We searched for the strain along [100] under uniaxial stress that brought the mean nearest-neighbour distance of TaVO5 (Cm) to 1.8077 Å, within 0.0008 Å, using PBEsol calculations in VASP 6.6.1. The available settings were 0, +1.5, +3 and +4.5 %, and no runs were made at other values.

A first run was made at +3 %. It gave 1.8037 Å. The result was too low, and it is known that stretching a crystal usually moves its atoms apart. The search therefore moved to +4.5 %, which gave 1.8079 Å. The value fell within the tolerance around the target of 1.8077 Å, which ended the search. Interpolation between the runs placed the exact value of 1.8077 Å at about +4.43 %.